**Looking through crystals that contain magnesium for a target value of volume per atom**

Goal: among 13 crystals that contain magnesium, find one with a volume per atom of 24.236 Å³ (tolerance 0.800 Å³). Each candidate is calculated separately in VASP at the PBEsol level.

Listed below is the mean atomic mass of every candidate, known in advance.

\begin{tabular}{lrr}
\hline
candidate & structure & mean atomic mass (u) \\
\hline
BaMg2Sb2 & I4/mmm & 85.89 \\
Mg5Ga2In & C222 & 46.97 \\
MgCd3O4 & P3m1 & 53.19 \\
Ba4Mg2In2Si3Ge & Fmm2 & 82.04 \\
Eu2MgO3 & Immm & 62.70 \\
MgZnSiGeN4 & P1 & 30.80 \\
MgCl2 & Pna2\_1 & 31.74 \\
Mg3Zn4CdO8 & R-3m & 35.93 \\
MgCd4HgS6 & Cm & 72.24 \\
Mg7HgTe8 & Pm & 86.97 \\
Mg3ZnO4 & Pmmm & 25.29 \\
MgZn4Te2Se3 & R3m & 77.79 \\
MgFeGe & P-62m & 50.93 \\
\hline
\end{tabular}

Among crystals that contain magnesium, a higher mean atomic mass mostly goes with a larger volume per atom, according to earlier results. The choice follows this.

1. First candidate: Ba4Mg2In2Si3Ge, with a volume per atom of 29.969 Å³.
2. To bring the value down, MgCd4HgS6 is chosen (mean atomic mass 72.24 u, lower). Result: 24.537 Å³.

Match found. The search ends with this crystal.